# Setting the biaxial strain in the (001) plane to reach a target Fermi velocity in WSiGe (I4mm)

At which biaxial strain in the (001) plane does the Fermi velocity of WSiGe (I4mm) come to 4.822 ×10⁵ m/s, within 0.010 ×10⁵ m/s? We answered this with PBE calculations in CP2K 2026.2. The crystal structures had been relaxed beforehand with PBEsol. Only -3, -1.5, 0 and +1.5 % are available as settings for the runs.

The run at -3 % gives 5.065 ×10⁵ m/s. The first run, at one end of the range of settings, gave a value above the target. All remaining settings lay on one side of it. We therefore ran -1.5 % next, which gave 4.992 ×10⁵ m/s.

A straight line through the last two runs reaches the target at about +2.0 %. The nearest available setting is +1.5 %, which gives 4.818 ×10⁵ m/s. The target was 4.822 ×10⁵ m/s, and this result is within the tolerance. The search ended after three runs.